We look for the biaxial strain in the (001) plane that brings the in-plane stress of HfTiO4 (Cmmm) to 5.84 GPa, within 0.70 GPa, using LDA calculations in VASP. We can compute the crystal only at -1.6, -0.8, +0.8 and +1.6 %.

Starting at -0.8 %, we get -3.33 GPa. The value so far is too low. Since more stretching needs more tensile stress, the next run moves to +0.8 %, which gives 3.22 GPa. A straight line through the last two runs reaches the target at about +1.44 %. The nearest available setting is +1.6 %, and it gives 6.26 GPa. The value falls inside the tolerance around the target, which ends the search after three runs.